Using PBEsol in VASP, we calculate the maximum zone-centre phonon frequency without LO shift of 8 crystals of space group P6_3/mmc that contain chlorine one by one until one comes within 30.0 cm⁻¹ of 1089.2 cm⁻¹.

Here are the candidates with their known mean atomic mass:

```
candidate  mean atomic mass (u)
RbNiCl3                      50
SrHCl                        41
CaHCl                        26
K3Mo2ClO7                    35
SrClF                        47
CsCl                         84
CsMgCl3                      53
BaHCl                        58
```

Earlier results for crystals of space group P6_3/mmc that contain chlorine show that those with a higher mean atomic mass mostly have a lower maximum zone-centre phonon frequency without LO shift. We use that to pick the next candidate.

1. The first candidate is CsMgCl3, and its maximum zone-centre phonon frequency without LO shift comes out as 381.6 cm⁻¹.
2. That is too low, so we pick a crystal with a lower mean atomic mass next: CaHCl, whose mean atomic mass is 26 u. It gives 1090.7 cm⁻¹.

The result falls inside the tolerance, so this crystal is the one we were after.